# Searching over thickness of a film with (001) faces for a target density of states near the Fermi level in W (bcc)

Here we search for one setting. What thickness of a film with (001) faces brings the density of states near the Fermi level of W (bcc) to 0.83 states/eV per atom? We accept any result within 0.03 states/eV per atom. The runs use SIESTA with PBEsol. The structures used here were not relaxed with the same method. They had been relaxed with PBE first. The answer must come from the settings we can actually run. Those are 6.4, 11.1, 15.9 and 20.7 Å, and only those.

We start at 15.9 Å. The result is 0.77 states/eV per atom.

That is too low. One run does not tell us which way to go. So we make a second run, at 6.4 Å. It gives 1.19 states/eV per atom.

The runs at 6.4 Å and 15.9 Å sit on either side of the target. A setting between them is next: 11.1 Å. It gives 0.84 states/eV per atom.

That meets the target of 0.83 states/eV per atom. The answer is 11.1 Å, with 0.84 states/eV per atom. It took three runs.